**LuScTaNbO8 (P2): the biaxial strain in the (010) plane that gives a wanted mean nearest-neighbour distance**

Using VASP and PBEsol, we sought the biaxial strain in the (010) plane at which the mean nearest-neighbour distance of LuScTaNbO8 (P2) comes to 1.9895 Å, with a tolerance of 0.0020 Å. The possible settings are 0, +1.5, +3 and +4.5 %, and no others.

At 0 %, the starting value is 1.9576 Å.

The value so far is too low. Since stretching a crystal usually moves its atoms apart, the next setting is +3 %, which gives 1.9789 Å.

From a straight line through the last two runs, the estimate is +4.5 %. The run at +4.5 %, nearest to it, gives 1.9902 Å.

The target, 1.9895 Å, is met within tolerance, and the search ends.